## Elastic constant C11 across crystals of space group Fm-3m that contain oxygen: finding a match to the target

Among 13 crystals of space group Fm-3m that contain oxygen, I looked for one with an elastic constant C11 of 221.7 GPa (within 10.0 GPa), calculating the candidates one after another with MACE-MPA-0 in MACE 0.3.16. For each candidate, the formation energy is known from previous calculations and is shown below.

```
candidate  formation energy (eV/atom)
BaSrTi2O6                     -3.2513
BaSrHf2O6                     -3.5218
La2ScTiO6                     -3.4358
Ca2TiTaO6                     -3.1181
Sr2SnPbO6                     -2.0475
LuScAl2O6                     -3.1546
LiOsPb2O6                     -1.3532
HfNbSn2O6                     -2.2665
Sr2HfGeO6                     -2.9872
Sc6In2O                       -0.9564
NaLaTa2O6                     -2.8829
BaSrZr2O6                     -3.3641
Mg2Sc6O                       -0.6692
```

The choice of candidates is guided by earlier results for crystals of space group Fm-3m that contain oxygen, in which a higher formation energy has mostly gone together with a lower elastic constant C11.

The first candidate is LuScAl2O6, and its elastic constant C11 comes out at 405.9 GPa. As the result lies above the target, the search continues with LiOsPb2O6, where the formation energy is higher at -1.3532 eV/atom, and obtains 92.1 GPa. A linear estimate from the last two results points to a formation energy of roughly -2.0972 eV/atom. The nearest remaining crystal is Sr2SnPbO6 (-2.0475 eV/atom), and its result is 250.9 GPa. Going by the results so far and the rule that guided the search, the crystal we want should have a formation energy somewhere between -2.0475 eV/atom and -1.3532 eV/atom, but none of the candidates still untried falls in that range. The closest result came from Sr2SnPbO6, at 250.9 GPa, so this is where the search ends after three runs.